## Which of the crystals of space group R3m has the wanted mean nearest-neighbour distance

Goal: a mean nearest-neighbour distance of 2.197 Å, within 0.020 Å, among 11 crystals of space group R3m. The mean nearest-neighbour distance comes from r2SCAN calculations in VASP, one candidate at a time. The candidates and their known mean atomic masses are:

| candidate | mean atomic mass (u) |
|---|---|
| Al3Ga2Sb5 | 82.92 |
| CdO | 64.20 |
| NbRe3Te4S4 | 107.51 |
| VWCN | 65.20 |
| Ti4VC2N3 | 30.85 |
| Al3In2N5 | 38.06 |
| In4Sb2PN | 93.47 |
| Cd2SeS | 83.96 |
| RbS3Br | 52.31 |
| Ti2TaMoC4 | 52.58 |
| Zn7Se3S4 | 58.77 |

For crystals of space group R3m, those whose mean atomic mass is higher have mostly had a mean nearest-neighbour distance that is larger as well, according to earlier results. That guides which candidate comes next. First candidate: Al3In2N5, with a mean nearest-neighbour distance of 1.947 Å. That is too low, so the next candidate should have a higher mean atomic mass: CdO, with 64.20 u. It gives 2.203 Å. So this is the crystal that fits the target of 2.197 Å. The search ends after two runs.